We look among 11 crystals that contain bismuth for one with a band gap of 1.6 eV, within 0.1 eV. The candidates are calculated one after the other with BLYP, using SIESTA 5.4.2. Before these calculations, the structures were relaxed with PBE. As a guide, the table below shows the mean atomic mass of each candidate, known beforehand.

| candidate | mean atomic mass (u) |
|---|---|
| ScAlBi2O6 (R3) | 58.59 |
| Y2Ni2BiSb (R3m) | 104.32 |
| Ba2NbBiO6 (P4/mmm) | 67.25 |
| Sn2BiSbO7 (Imma) | 61.83 |
| Li2NbBiO6 (R-3) | 41.18 |
| ScPb2BiO6 (Fm-3m) | 76.43 |
| Sn2Bi2O7 (Fd-3m) | 69.76 |
| Sn4BiSb3O14 (R-3m) | 57.87 |
| InPb2BiO6 (Fm-3m) | 83.42 |
| Sn4Bi3SbO14 (R-3m) | 65.80 |
| GaPb2BiO6 (Fm-3m) | 78.91 |

Since earlier results for crystals that contain bismuth show the band gap mostly to be smaller when the mean atomic mass is higher, the candidates are chosen with this in mind. First, Sn4BiSb3O14 is calculated, giving 2.2 eV. That is too high, so the next candidate is a crystal with a higher mean atomic mass: Sn4Bi3SbO14, whose mean atomic mass is 65.80 u. It gives 2.4 eV. With Sn4Bi3SbO14 the value moved in the wrong direction, which shows that mean atomic mass does not decide everything. The search continues. As the result lies above the target, the next choice is ScPb2BiO6, with a higher mean atomic mass of 76.43 u. It gives 1.6 eV. This crystal is therefore the one we were looking for, and no further candidates need checking.